We want to find the strain along the line at right angles to a shortest lattice vector under uniaxial stress that brings the mean nearest-neighbour distance of PtSnSe4 (single layer) to 2.525 Å, give or take 0.001 Å, using PET-OMAD-S+D3(BJ) in UPET. Runs can be done at -1.2, 0, +1.2 and +2.4 %, but not at any setting in between or beyond.

The search begins at +2.4 %, with a result of 2.535 Å. The current result is too high. Given that stretching a crystal usually moves its atoms apart, the setting +1.2 % is the sensible next step, and it yields 2.533 Å. The direction was right, but the step fell short. Continuing to 0 % gives 2.529 Å. Drawing a straight line through the last two points puts the target near −1.2 %, so we run at −1.2 %, the closest setting available, and get 2.526 Å. That falls close enough to 2.525 Å, and the search is done.